The target is a density of 6.920 g/cm³ within 0.300 g/cm³. Candidates are 16 crystals of four elements, calculated successively with BLYP in VASP. Each candidate's mean atomic mass is available beforehand:

```
candidate  structure  mean atomic mass (u)
RbCa2AsSe      I-4m2                    64
SrZr2PbO6     P4/mmm                    57
Al4CN2O        I-42m                    20
TiGe2SnO6     P4/mmm                    41
Sr2TiSnO6     P4/mmm                    44
SrCaZr2O6     P4/mmm                    41
Ba2TiSnO6       Pmm2                    54
Sr2TiSnO6       Pmm2                    44
TaNbCN        P4/mmm                    75
LaYRh6Sn4     P6/mmm                   110
ZnFeCoSi       F-43m                    52
TiMoCN           R3m                    42
TiSnPb2O6     P4/mmm                    68
CuBC4N4        P-43m                    18
Y3ZnTlP4       P-43m                    73
ZrHfCN        P4/mmm                    74
```

Guided by earlier results, in which crystals of four elements with a higher mean atomic mass mostly show a higher density, the search proceeds accordingly.

We start with ZrHfCN, whose density comes out as 9.614 g/cm³.

Too high. A lower mean atomic mass is needed, so ZnFeCoSi (mean atomic mass 52 u) is calculated, giving 6.754 g/cm³.

This crystal meets the target of 6.920 g/cm³, ending the search after two runs.